**Density of ZrNbVN3 (Imm2) as a function of biaxial strain in the (001) plane**

For ZrNbVN3 (Imm2), which biaxial strain in the (001) plane gives a density of 7.414 g/cm³? Within 0.009 g/cm³ is close enough. Calculations with PBEsol in Quantum ESPRESSO will tell. Runs are only possible at -2.4, -1.6, -0.8 and 0 %.

A first calculation at −1.6 % gives 7.534 g/cm³. The result so far is too high. Physics gives a guide here: stretching a crystal usually lowers its density. Following it, we choose −0.8 % and obtain 7.468 g/cm³. A linear estimate from the last two points puts the target near −0.15 %. We run at 0 %, the closest setting on offer, and get 7.410 g/cm³. That is close enough to 7.414 g/cm³. The search stops after three runs.